The aim was to find the biaxial strain in the (001) plane for which the strain normal to the plane of YS (rock salt) equals −0.15 % to within 0.03 %. To this end, PET-OMAD-S calculations were run with UPET. Runs are available at -1.6, -0.8, +0.8 and +1.6 % only.

At −0.8 %, a value of 0.14 % was obtained in the first run.

So far the result is too high. It is known that a crystal that is stretched in a plane usually gets thinner across it. Accordingly, +1.6 % is chosen as the next setting, and −0.29 % is obtained.

A linear estimate from the two most recent runs gives about +0.82 %. Since +0.8 % is the nearest available setting, it was used. The result was −0.15 %.

This lies within the tolerance, and the search is ended.

The following table lists every run in the sequence in which it was carried out.

```
strain (%)  normal strain (%)
−0.8                     0.14
1.6                     −0.29
0.8                     −0.15
```